At what pressure does the volume per atom of K4Cd2CS2 (P4/mmm) reach 26.98 Å³ within 0.10 Å³? Runs with r2SCAN in the unnamed plane-wave code settle this. Calculations are available only at 0, 0.5, 1, 1.5 and 2 GPa, so the answer must be chosen from these settings.

Starting at 1 GPa gives 25.80 Å³. It is known that pressure lowers the volume per atom. The present value is too low, so the search moves to 0.5 GPa and obtains 26.37 Å³. A linear estimate from the last two results puts the target at about -0.04 GPa, so the run is made at 0 GPa, the closest setting available, and gives 27.00 Å³. This meets the target of 26.98 Å³ within the tolerance, and no further runs are needed.